## Setting the change in volume per atom of TaAlO4 (P-4m2) by variation of pressure

This entry records a search for the pressure at which TaAlO4 (P-4m2) has a change in volume per atom of −6.931 %, to within 0.200 %. All runs use PET-OMat-S+D3(BJ) in UPET 0.3.1. It should be recorded that runs were possible at 4, 8, 12 and 16 GPa and at no other settings.

At 12 GPa, the result was −5.413 %.

As the value is too high and the direction is not yet known, a second point was calculated at 16 GPa. The result was −6.879 %. The result agrees with the target of −6.931 % within the tolerance, so no further runs are needed. The search took two runs.